Films that contain selenium screened for electron affinity

To identify a crystal with an electron affinity of 3.46 eV (tolerance 0.06 eV) among 10 films that contain selenium, candidates were calculated sequentially with SCAN in VASP. Structures were taken from a prior relaxation with PBEsol.

Values of band gap for each candidate, from earlier calculations, are listed below.

```
candidate           crystal structure                     film  band gap (eV)
SnSe(110)                   rock salt                    4.2 Å           1.42
Mg2SeS(010)                      Pmmn                   21.3 Å           2.52
LiBiTeSe(100)                  Pmn2_1                    6.7 Å           0.70
PbSe(001)                   rock salt                   12.2 Å           1.12
Ge3TeSeS(010)                      Cm                    7.9 Å           0.87
CdHgSeS(11-20)                    R3m                    8.5 Å           1.29
Cd5Se2S3(11-20)                   R3m                    8.4 Å           1.93
Al5GaSeC3S2(10-10)                  –  10 Å, Ga at the surface           1.71
Sn3Se2O4(001)                       –   8 Å, Se at the surface           0.90
Cu2GeSe3(010)                      Cc                   17.6 Å           0.16
```

Among films that contain selenium, a larger band gap has mostly been found together with a smaller electron affinity in earlier results. This trend is used to select candidates.

1. First run: LiBiTeSe(100), with an electron affinity of 4.37 eV.
2. Since the value is above the target, SnSe(110) is chosen next for its larger band gap of 1.42 eV. It yields 3.57 eV.
3. A straight line through the last two results puts the target at a band gap of about 1.52 eV. Of the remaining candidates, Al5GaSeC3S2(10-10) comes nearest (1.71 eV), and it gives 3.44 eV.

This meets the target of 3.46 eV, so the search ends with this crystal after three runs.